Target: lattice parameter c of Si3Ge4Sn (Pmm2) at 5.7354 Å ± 0.0020 Å. Variable: share of Ge replaced by As. Method MACE-MPA-0, program MACE. Runs are available only at 0, 6.25, 12.5 and 25 %.

First run at 25 % gives 5.7103 Å. Result of the first run is below the target. That run already sat at the limit of the range, so the search can only move one way. 12.5 % gives 5.7345 Å. That meets the tolerance. No further runs needed.